On the strain along [1-100] under uniaxial stress required for a given mean nearest-neighbour distance in CaMg2Sb2 (P-3m1)

The aim is to find the strain along [1-100] under uniaxial stress at which CaMg2Sb2 (P-3m1) has a mean nearest-neighbour distance of 2.901 Å, to within 0.001 Å. Calculations were carried out with PBEsol in Quantum ESPRESSO. Runs can be carried out at -1.2, 0, +1.2 and +2.4 % and at no other settings.

A first calculation at 0 % gives a value of 2.916 Å. The result up to this point is too high. Given that stretching a crystal usually moves its atoms apart, the setting −1.2 % is taken next, and it gives 2.901 Å. As this lies within the tolerance around the target value, 2.901 Å, the search stops here after two runs.